Which share of Ga replaced by Al gives Ga3InP4 (Cm) an effective hole mass of 0.252 mₑ, to within 0.009 mₑ? Calculations with PBEsol in SIESTA are used to find out. Structural relaxation was carried out separately, with PBE, prior to these calculations. Consider only 0, 33.3, 66.7 and 100 %, since runs at any other setting are not possible here.

A first calculation at 100 % gives 0.376 mₑ.

The first value is too high, and it was obtained at an end of the range. Only one direction is left. Setting 33.3 % gives 0.258 mₑ. The value is accepted. In total, two runs were made.